Finding which of the 14 crystals of space group P-4m2 that contain nitrogen has a maximum zone-centre phonon frequency without LO shift of 830.4 cm⁻¹, within 20.0 cm⁻¹, meant calculating the candidates one after the other, which I did with r2SCAN in VASP. From earlier calculations, the mean nearest-neighbour distance of each candidate is already known, as the table below shows.

| candidate | mean nearest-neighbour distance (Å) |
|---|---|
| Al2Ga3InN6 | 1.94 |
| In2PN | 2.30 |
| GaAl3N4 | 1.90 |
| GaBN2 | 1.71 |
| B2PN | 1.74 |
| AlGaIn2N4 | 2.00 |
| AlInSbN | 2.24 |
| Ga2PN | 2.11 |
| ScAl5N6 | 1.92 |
| ScIn5N6 | 2.15 |
| ScGa5N6 | 1.97 |
| Ga2AsN | 2.14 |
| GaAlN2 | 1.91 |
| ScAl2Ga3N6 | 1.94 |

In earlier results for crystals of space group P-4m2 that contain nitrogen, the ones with a larger mean nearest-neighbour distance mostly have a lower maximum zone-centre phonon frequency without LO shift, so I picked candidates with that in mind.

1. The search began with GaBN2, at 944.1 cm⁻¹.
2. That is too high, so next I took a crystal with a larger mean nearest-neighbour distance: GaAlN2, whose mean nearest-neighbour distance is 1.91 Å. It gave 708.7 cm⁻¹.
3. From a straight line through the last two results I estimated a mean nearest-neighbour distance of about 1.81 Å, and B2PN, at 1.74 Å, was the closest one still untried. Its result was 921.3 cm⁻¹.
4. Being too high, the result pointed to a crystal with a larger mean nearest-neighbour distance. That was GaAl3N4, at 1.90 Å, with a result of 839.0 cm⁻¹.

That makes this crystal the one being looked for, and the search stops here.